This entry searches 12 crystals that contain rhodium for a c-axis product of resistivity and mean free path of 5.642 ×10⁻¹⁶ Ω m² within 0.600 ×10⁻¹⁶ Ω m². Each candidate is calculated in turn with PBE in Quantum ESPRESSO. The table lists the volume per atom of every candidate, taken from earlier calculations.

```
candidate  structure  volume per atom (Å³)
Al3Co2Rh       P-3m1                 12.30
CoRh          P4/mmm                 12.63
Al2PtRh       P4/mmm                 14.14
FeNi2Rh         P3m1                 12.19
PtRh          P4/mmm                 14.81
NbRh          P4/mmm                 15.86
AlRh       CsCl type                 13.53
RhIr          P4/mmm                 14.26
RhRu          P4/nmm                 13.93
PdRh          P4/mmm                 14.70
FePdRh2         P4mm                 14.00
Al2NiRh       P4/mmm                 12.87
```

In earlier results for crystals that contain rhodium, those whose volume per atom is larger mostly have a smaller c-axis product of resistivity and mean free path. The selection follows this rule, restricted to crystals that contain rhodium.

FeNi2Rh comes first and gives 13.427 ×10⁻¹⁶ Ω m². The result exceeds the target. Next is AlRh, whose volume per atom is larger at 13.53 Å³, and it gives 17.067 ×10⁻¹⁶ Ω m². AlRh goes against the expected trend and lands further from the target. The volume per atom alone does not decide, and the search goes on. The next candidate, NbRh, has a larger volume per atom of 15.86 Å³ and gives 5.673 ×10⁻¹⁶ Ω m². This matches the target of 5.642 ×10⁻¹⁶ Ω m² within the tolerance, so the crystal is the one looked for.